This search goes through 10 crystals of four elements for a band gap of 3.5 eV, within 0.1 eV. HSE06@PBE calculations in GPAW 26.7.0 treat one candidate at a time. Structures had been relaxed with PBE before these calculations.

The table lists the known mean atomic mass for each candidate.

```json
[
  {"candidate": "CsLiTeO4 (I-4)", "mean atomic mass (u)": 47.35},
  {"candidate": "MgGe2TeO6 (Fm-3m)", "mean atomic mass (u)": 39.32},
  {"candidate": "Li2MgNb2O7 (I4/mmm)", "mean atomic mass (u)": 28.00},
  {"candidate": "LaAl2BO6 (R32)", "mean atomic mass (u)": 29.97},
  {"candidate": "Na2TaSbO6 (P2_1/c)", "mean atomic mass (u)": 44.47},
  {"candidate": "AlInCdO4 (R3m)", "mean atomic mass (u)": 45.46},
  {"candidate": "Al2Ga6As7P (Cm)", "mean atomic mass (u)": 64.23},
  {"candidate": "Mg4Te2SeS (Imm2)", "mean atomic mass (u)": 57.93},
  {"candidate": "AlGa3In4N8 (P-4)", "mean atomic mass (u)": 50.47},
  {"candidate": "K2ZrWCl6 (P-3m1)", "mean atomic mass (u)": 56.60}
]
```

In earlier results for crystals of four elements, mean atomic mass and band gap mostly move in opposite directions. A candidate with a higher mean atomic mass is therefore expected to have a smaller band gap.

LaAl2BO6 comes first. Its band gap is 4.7 eV. The result exceeds the target, so a crystal with a higher mean atomic mass follows. MgGe2TeO6, with 39.32 u, gives 3.5 eV. This crystal meets the target of 3.5 eV, and the search ends after two runs.